**Search of crystals that contain tin for a specified value of mean nearest-neighbour distance**

Among 15 crystals that contain tin, which one has a mean nearest-neighbour distance of 2.1087 Å, to within 0.0300 Å? Candidates are calculated one after the other with PET-OMat-S in UPET 0.3.1.

Each candidate is listed below together with its mean atomic mass, which is already known.

\begin{tabular}{lrr}
\hline
candidate & structure & mean atomic mass (u) \\
\hline
CuAuPdSn & Pmm2 & 121.4 \\
Al7Sn & P4/mmm & 38.4 \\
Zn2GeSnAs4 & I-42m & 77.7 \\
ScVSn2O6 & P4/mmm & 42.9 \\
NiAuPdSn & P3m1 & 120.2 \\
Ni2AgAuPd2Sn2 & P3m1 & 109.1 \\
Si5Ge3SnC3 & Pm & 42.8 \\
YPt2Sn2 & I4/mmm & 143.3 \\
CdSnPN & P3m1 & 69.0 \\
LaPtSn & half-Heusler & 150.9 \\
MgSnO3 & Pnma & 38.2 \\
SnS2 & rutile & 60.9 \\
GeSn & R3m & 95.7 \\
Ni2HgSn & P6mm & 109.2 \\
Si3GeSnPbN8 & Pm & 42.5 \\
\hline
\end{tabular}

Earlier results for crystals that contain tin show that those with a higher mean atomic mass mostly have a larger mean nearest-neighbour distance. This relation is used to guide the choice of candidates.

The search begins with Ni2HgSn. Its mean nearest-neighbour distance is calculated to be 2.6292 Å. The value lies above the target. The search therefore moves to ScVSn2O6, whose mean atomic mass of 42.9 u is lower, and obtains 2.0961 Å. This crystal meets the criterion, and no further candidates need to be examined.